This section follows a search for the biaxial strain in the (001) plane that brings the strain normal to the plane of Si3GeO8 (C2) to -0.768 %, with a tolerance of 0.060 %, based on rigid-ion Morse runs in LAMMPS 22 Jul 2025. Runs are available at -2, -1, +1 and +2 % and at no other settings, which means the setting in question can only be one of these.

The initial run is made at +2 % and gives 1.837 %. The first run sat at one end of the available settings, and its value came out too high. That left settings on one side only, so the search moved to +1 %, which gave 0.749 %. From a straight line through the last two runs, the target should be reached at about -0.4 %. The next run is therefore made at -1 %, the nearest setting available, and gives -0.579 %. The result moved toward the target without reaching it, so the search goes on to -2 %, where the value is -0.890 %. The settings -2 % and -1 % sit next to each other and their results enclose -0.768 %, but both fall outside the tolerance. Of the two, -2 % comes closest, at -0.890 %. A straight line drawn between the results meets the target at roughly -1.6 %.